Choosing the pressure that gives TiNb4VN6 (Pmm2) a wanted lattice parameter c

The question is at which pressure the lattice parameter c of TiNb4VN6 (Pmm2) reaches 9.1945 Å, within 0.0060 Å. Calculations with r2SCAN in VASP 6.6.1 answer it. We can run calculations at the following settings only: 0, 4, 8 and 12 GPa.

The search starts at 0 GPa. The result is 9.2702 Å.
At this point the value is too high. The relevant fact is that pressure usually shortens the lattice parameters. This points to 4 GPa as the next setting. The run gives 9.2276 Å.
By a linear estimate, the target lies at about 7.1 GPa. We take the nearest available setting, 8 GPa. The result is 9.1905 Å.
The result falls inside the tolerance. The search is complete.